Using PBE in CP2K 2026.2, I looked for the biaxial strain in the (111) plane that brings the volume per atom of ScS (rock salt) to 18.384 Å³, to within 0.040 Å³. I should say that runs are possible at 0, +1.5, +3 and +4.5 % and at nothing in between.

I started at 0 %, which gave 17.613 Å³. Up to now the value is too low. It is known that stretching a crystal usually gives it more volume. Following that, the search moves on to +3 %, where the result is 18.125 Å³. A linear estimate from the last two runs gives about +4.5 %. The next run was therefore at +4.5 %, the nearest available setting, with a result of 18.406 Å³. That meets the target within the tolerance, so there was no need to go further. In all, the search used three runs.